Calculations with revTPSS in VASP 6.6.1 were run for TiPbSO2 (Amm2) to find the pressure giving a density of 7.1 g/cm³, within 0.1 g/cm³. Only the settings 0, 4, 8 and 12 GPa were accessible to the calculations.

The search began with a run at 0 GPa and a result of 6.8 g/cm³. The result was too low, and it is known that pressure raises the density. The search therefore moved to 8 GPa, which gave 7.3 g/cm³. A linear estimate from the last two runs put the target at about 4.8 GPa, so we ran at 4 GPa, the closest setting available. It gave 7.1 g/cm³. With this result inside the tolerance, the search was complete after three runs.

Below, the runs are listed in the order they were made.

\begin{tabular}{lr}
\hline
pressure (GPa) & density (g/cm³) \\
\hline
0 & 6.8 \\
8 & 7.3 \\
4 & 7.1 \\
\hline
\end{tabular}